## Determination of the biaxial strain in the (001) plane at which Zr2HfCN2 (C2/m) attains a prescribed volume per atom

For Zr2HfCN2 (C2/m), the biaxial strain in the (001) plane is sought at which a volume per atom of 12.217 Å³ is obtained, with a tolerance of 0.010 Å³. All runs were carried out with PET-OMat-S in UPET 0.3.1. Runs are possible at -0.5, 0, +0.5 and +1 % only, and no other settings were considered.

Starting at 0 %, the calculation yields 12.301 Å³.

Because stretching a crystal usually gives it more volume, and the current value is too high, the search was moved to -0.5 %. There, 12.222 Å³ was obtained.

This result meets the target within the tolerance. The search was accordingly concluded, two runs having been made in all.